## Adjusting biaxial strain in the (10-10) plane to reach a chosen density in LiCoO2 (R-3m)

For LiCoO2 (R-3m), I searched for the biaxial strain in the (10-10) plane that brings the density to 5.33 g/cm³ ± 0.02 g/cm³. All runs used PBEsol in Quantum ESPRESSO. My runs are restricted to a fixed set of settings, namely -3, -2, -1 and 0 %.

I started at 0 % and obtained 5.14 g/cm³. The last value was too low. Because stretching a crystal usually lowers its density, I chose −1 % for the next run, and it gave 5.22 g/cm³.

A straight line through the last two runs reaches the target at about −2.4 %. The nearest available setting is −2 %, which gave 5.30 g/cm³. The last step went the right way but not far enough, so I ran −3 % next. It gave 5.38 g/cm³. This search stops without a setting that meets the tolerance. The target of 5.33 g/cm³ falls between the results of the adjacent settings −3 % and −2 %, and neither is close enough. The best available is −2 %, which gave 5.30 g/cm³. A linear estimate between them places the target at about −2.4 %.